Biaxial strain in the (001) plane and the volume per atom of Fe2SiO4 (spinel)

At which biaxial strain in the (001) plane does the volume per atom of Fe2SiO4 (spinel) reach 10.439 Å³, within 0.030 Å³? Calculations with PET-OMat-S in UPET answer this. The calculations can be done at -3, -1.5, 0, +1.5 and +3 % only.

At 0 %, the first run yields 10.301 Å³. A value that is too low calls for a change of setting. Since stretching a crystal usually gives it more volume, the change went toward +1.5 %. This gave 10.419 Å³. The value falls within the tolerance. The search took two runs in all.